Searching crystals of four elements for a given effective hole mass

Among 8 crystals of four elements, I searched for an effective hole mass of 0.46 mₑ within 0.02 mₑ, running PBEsol in VASP 6.6.1 for one candidate at a time. Earlier calculations give the following band gaps for the candidates:

```
candidate           band gap (eV)
ZrTiPb2O6 (I4mm)             2.15
TaAlPb2O6 (P4/mmm)           1.41
YSc2Ga3N6 (C2)               1.35
MgZrTiO5 (Amm2)              3.04
YAl4InN6 (P3m1)              1.52
Ga3In3SbP5 (P31m)            0.75
ZnHgSnTe3 (Cm)               0.54
HgPb3Te3S (Pmm2)             0.30
```

For crystals of four elements, previous results show a trend: larger band gap, mostly larger effective hole mass. The choice of candidates follows it. Starting with ZrTiPb2O6, the effective hole mass comes out as 0.50 mₑ. That is above target. Next is YAl4InN6, with a smaller band gap of 1.52 eV. Result: 0.78 mₑ. For YAl4InN6 the value moved away from the target. The tendency with band gap does not hold here. Since the value is too high, a smaller band gap is needed. YSc2Ga3N6, with 1.35 eV, gives 0.42 mₑ. From a straight-line estimate the target should lie at a band gap of about 1.37 eV. Next is TaAlPb2O6 (1.41 eV), giving 0.46 mₑ. This crystal meets the target within the tolerance. Total: four runs.